A search among crystals that contain potassium for a chosen minimum direct gap

Which of 14 crystals that contain potassium has a minimum direct gap of 4.555 eV, within 0.200 eV? To find out, I calculated the minimum direct gap of the candidates one at a time with PBE0@PBE in GPAW. The calculations used crystal structures that had previously been relaxed with PBEsol. The table below lists the mean atomic mass of each candidate, which was known beforehand:

```
candidate	structure	mean atomic mass (u)
KClF2	R-3m	28.14
K2NaGaAs2	Ibam	53.46
RbKMg2F6	P4/mmm	28.72
K3TaNb2O9	Cm	41.87
CsKCl2	R-3m	60.73
K2WO4	C2/m	46.58
KAgSiO3	C2/c	37.18
KCaZrNbO6	F-43m	35.93
K3Sb	P6_3/mmc	59.76
K2SnBr6	Fm-3m	75.15
KTaO3	cubic perovskite	53.61
K2HgO2	I4/mmm	62.16
K3NaS2O8	P-3m1	23.74
KNbO3	P4mm	36.00
```

To choose the next candidate, I relied on earlier results for crystals that contain potassium: those with a higher mean atomic mass mostly show a smaller minimum direct gap.

For K2SnBr6, the first candidate, the result was 2.893 eV. That is too low, so I took a crystal with a lower mean atomic mass next: K2HgO2, with a mean atomic mass of 62.16 u. It gave 4.546 eV. This crystal is therefore the one sought, found after two runs.